This page records a search among 10 crystals that contain indium for a band gap of 1.858 eV (tolerance 0.070 eV). Calculations were done one by one with r2SCAN in the unnamed code. The crystal structures were relaxed with PBEsol before these calculations. I had the mean atomic mass for every candidate beforehand. Here it is:

```
candidate,mean atomic mass (u)
InAuO (Cmme),109.3
In2AgAuO4 (P-6m2),74.8
InFeO3 (R32),43.7
In2TlP3 (P3m1),87.8
In2Cu2Au (P3m1),110.7
Ga4InAs5 (R3m),76.8
Al5In3N8 (Cm),37.0
Sc2GaInN4 (P2_1/m),41.3
GaIn3Sb3N (Pm),99.2
Al5In2Sb4AsP2 (Cm),70.6
```

Among crystals that contain indium, a higher mean atomic mass has mostly gone with a smaller band gap in earlier results, so I let that guide which candidate to try.

I started with In2Cu2Au, which gives 0.000 eV. Below the target, so I went to a lower mean atomic mass. InFeO3 (43.7 u) gives 1.250 eV. Too low. I moved to Al5In3N8, whose mean atomic mass is lower at 37.0 u, and got 1.862 eV. That matches the target of 1.858 eV within the tolerance, so this crystal is the one, found after three runs.